We have 9 crystals of three elements. We look for one with a minimum direct gap of 1.0 eV, within 0.1 eV. Each candidate is calculated separately with PBEsol, using GPAW. Each candidate's volume per atom is known from earlier calculations and is shown in the table.

| candidate | structure | volume per atom (Å³) |
|---|---|---|
| Al2TeS2 | I4_1md | 24.900 |
| K4CdP2 | R-3m | 34.937 |
| Ti3SnSe8 | P-4 | 27.416 |
| AlBiS3 | R3c | 20.980 |
| CuAgCl2 | P-4m2 | 21.720 |
| Ba2GeTe3 | P-3m1 | 36.218 |
| CsHgF3 | cubic perovskite | 19.207 |
| NaBF4 | Cmcm | 12.037 |
| Pb2SbI | P3m1 | 39.305 |

Earlier results for crystals of three elements show that those with a larger volume per atom mostly have a smaller minimum direct gap. We use this to choose the next candidate.

First we calculate CsHgF3. This gives 2.8 eV.

We are too high. A crystal with a larger volume per atom should help. Al2TeS2 has 24.900 Å³ and gives 2.6 eV.

The value is above the target. The next candidate should have a larger volume per atom. We take Ti3SnSe8, whose volume per atom is 27.416 Å³. The result is 1.0 eV.

This is the crystal sought. We found it after three runs.